Candidates: 10 films that contain tellurium. Wanted: an ionisation energy of 5.579 eV, tolerance 0.030 eV. The ionisation energy is computed candidate by candidate with LDA in VASP. Before these calculations, the geometries were relaxed with PBEsol. The following table gives the band gap of each candidate. All values come from earlier calculations.

```
candidate        crystal structure   film  band gap (eV)
AgInTe2(11-20)                P3m1  4.6 Å            1.6
Ge2BiSbTe5(010)                 Cm  6.1 Å            0.7
In2TeC(11-20)                  R3m  5.9 Å            0.3
Sb4Te3Se3(010)                C2/m  8.3 Å            0.8
HfGeTe4(110)                Cmc2_1  7.7 Å            0.6
Cd5Te4Se(010)                  R3m  9.1 Å            1.3
Y2TeO2(100)                 I4/mmm  3.9 Å            1.2
Pb5TeSe2S2(100)               I4mm  8.6 Å            0.7
Sr2Li2TeC(100)              Pmn2_1  8.2 Å            0.3
Hg2TeS(11-20)                 P3m1  8.8 Å            0.8
```

Guide for this search: among films that contain tellurium, those with a larger band gap mostly have a higher ionisation energy. This comes from earlier results. Candidate 1 is Ge2BiSbTe5(010). The calculated ionisation energy is 4.683 eV. That is too low. Next comes a crystal with a larger band gap: Y2TeO2(100), at 1.2 eV. It gives 4.697 eV. The result is below the target. AgInTe2(11-20) has a larger band gap (1.6 eV) and is tried next. It gives 5.564 eV. This crystal fits. The search is complete after three runs.